# Finding the share of Sn replaced by Ge that gives Sn2Te (P2_1/m) a target lattice parameter b

Using VASP 6.6.1 at the rVV10 level, we searched for the share of Sn replaced by Ge giving Sn2Te (P2_1/m) a lattice parameter b of 4.5145 Å, within 0.0200 Å. We can carry out calculations at 0, 37.5, 50, 87.5 and 100 %, and at no other settings.

We started at 50 %, which gives 4.3739 Å.

Too low, but a single run gives no direction, so we added a run at 37.5 %. It gives 4.4076 Å.

Since the last step did not go far enough, we went on to 0 %. It gives 4.5090 Å.

That falls within the tolerance, which ends the search after three runs.